# Searching crystals of three elements for a given shear modulus

Among 16 crystals of three elements, we look for one with a shear modulus of 121.89 GPa ± 5.00 GPa. Candidates are calculated one by one with PET-OMat-S in UPET 0.3.1.

Earlier calculations give the mean nearest-neighbour distance of each candidate:

| candidate | structure | mean nearest-neighbour distance (Å) |
|---|---|---|
| CoNi4Si10 | I4/m | 2.3288 |
| ZrTa4C5 | C2/m | 2.2370 |
| Zr3CN | R3c | 2.2759 |
| Ti3Al3Ru2 | Pmm2 | 2.6200 |
| In4CuAu | I422 | 2.8845 |
| Ti2Nb3N5 | I4/mmm | 2.1541 |
| Al4CuPt3 | R3 | 2.5810 |
| Nb2CrSi6 | C222 | 2.5203 |
| Ti3Al2Ni3 | Pm | 2.5394 |
| Li4PCl | R-3m | 2.4517 |
| TiCu2W | P4/mmm | 2.6936 |
| WMoO6 | P6/mmm | 1.9174 |
| Si7GeC6 | Imm2 | 1.9313 |
| AgRhIr2 | P3m1 | 2.7103 |
| GeSn2C | R3m | 2.3472 |
| Al2PtRh | C2/m | 2.5966 |

Earlier results for crystals of three elements show that those with a larger mean nearest-neighbour distance mostly have a lower shear modulus. This guides the choice.

For Al4CuPt3, the first candidate, the shear modulus is 58.71 GPa.

The result is below the target. A smaller mean nearest-neighbour distance is needed, so Zr3CN (2.2759 Å) comes next and gives 96.40 GPa.

Drawing a straight line through the last two results gives a mean nearest-neighbour distance of about 2.0696 Å. The closest remaining crystal is Ti2Nb3N5, at 2.1541 Å, with 119.59 GPa.

This is the crystal sought, and the search stops here after three runs.